## Search over biaxial strain in the (001) plane for a chosen volume per atom of ReMoO6 (P4/mmm)

The target was a volume per atom of 13.63 Å³ for ReMoO6 (P4/mmm), within 0.05 Å³, reached by varying the biaxial strain in the (001) plane. The calculations used r2SCAN in the unnamed plane-wave code. Runs were possible only at -2, -1, 0, +1 and +2 %.

At 0 %, the first run gave 13.36 Å³.

The last value came out too low. As stretching a crystal usually gives it more volume, the appropriate side was clear, and +2 % produced 13.87 Å³.

A linear estimate from the last two runs put the target near +1.1 %. The run at +1 %, the closest setting available, gave 13.62 Å³.

As this lay within the tolerance, the search stopped here, having used three runs.